For C (P6_3/mmc), we want a minimum direct gap of 7.708 eV (within 0.030 eV) and ask which biaxial strain in the (0001) plane gives it. Calculations with non-SCC DFTB in DFTB+ were used to find out. The calculations could be done at -0.8, 0, +0.8 and +1.6 % only.

The first run, at 0 %, gives 7.499 eV. That falls short of the target. To find out which direction helps, we made a second run at +0.8 % and got 7.282 eV. The linear estimate from the last two runs is about -0.77 %. We used -0.8 %, the nearest available setting, which gives 7.704 eV. This meets the target of 7.708 eV within the tolerance, which ends the search.